I am searching 11 crystals that contain lithium for an effective hole mass of 0.25 mₑ, within 0.03 mₑ, calculating one candidate at a time with PBEsol in GPAW 26.7.0.

I collected the band gap of the candidates from earlier calculations:

```
candidate	band gap (eV)
LiBiTeSe (Pmn2_1)	0.74
Li2MnSnS4 (Pc)	0.88
Li6BiSb (P4/mmm)	0.41
Li6IBrCl4 (Cmmm)	5.00
Na2LiY3S6 (C2/m)	2.08
Rb2Li2SeS (Pmm2)	2.54
SrLiAs (P-6m2)	0.60
Li2YBiS4 (C2/m)	1.90
LiInS2 (P3m1)	0.59
LiPSe2 (Cc)	0.53
LiZnSb (half-Heusler)	0.76
```

From what I have seen before for crystals that contain lithium, the band gap and the effective hole mass tend to rise together. I pick candidates on that basis.

Starting with Li2YBiS4, I get an effective hole mass of 0.89 mₑ. Too high. I moved to Li6BiSb, whose band gap is smaller (0.41 eV), and got 0.24 mₑ. Close enough to 0.25 mₑ. This is the one.